# Finding the biaxial strain in the (001) plane that gives TiO2 (rutile) a chosen electronic permittivity

At which biaxial strain in the (001) plane does the electronic permittivity of TiO2 (rutile) reach 7.81, within 0.01? This section answers the question with PBEsol calculations in VASP 6.6.1. The runs can only be made at the following settings: 0, +1.2, +2.4 and +3.6 %.

At 0 %, the first run gives a value of 7.96. The first run used a setting at one end of the range, and its value came out too high. Only settings on one side remain, so the next run uses +2.4 %. It gives 7.81. This is within the tolerance, so the search ends after two runs.